The task is to find, among 11 films that contain mercury, one whose surface energy equals 0.546 J/m² within 0.010 J/m². Calculations with Stillinger-Weber in LAMMPS are done one candidate at a time.

We begin with known results. Earlier calculations provide the mean nearest-neighbour distance of each candidate, as listed below.

| candidate | crystal structure | film | mean nearest-neighbour distance (Å) |
|---|---|---|---|
| ZnHg4S5(11-20) | R3m | 8.3 Å | 2.475 |
| Zn2CdHg3Se3S3(10-10) | P31m | 6.2 Å | 2.455 |
| ZnHgSe2(100) | Pna2_1 | 14.3 Å | 2.503 |
| ZnCd2Hg2S5(100) | Imm2 | 8.1 Å | 2.473 |
| CdHg2Se2S(100) | Cmc2_1 | 19.2 Å | 2.566 |
| ZnHgTeSe(11-20) | P3m1 | 6.5 Å | 2.551 |
| Zn4HgTeSe4(100) | Imm2 | 8.4 Å | 2.495 |
| ZnCdHgS3(010) | Cm | 8.1 Å | 2.412 |
| Cd3Hg2SeS4(100) | I-4m2 | 8.3 Å | 2.540 |
| ZnHg2TeS2(100) | Imm2 | 6.4 Å | 2.474 |
| Zn4HgS5(11-20) | R3m | 7.7 Å | 2.358 |

Earlier results suggest a rule that holds for films that contain mercury. Where the mean nearest-neighbour distance is larger, the surface energy is mostly lower. We follow this rule in choosing candidates. We begin with Zn4HgS5(11-20). The result is 1.041 J/m². This is too high. The next candidate should have a larger mean nearest-neighbour distance. We take CdHg2Se2S(100), with a mean nearest-neighbour distance of 2.566 Å. It gives 0.547 J/m². This is the crystal we were looking for.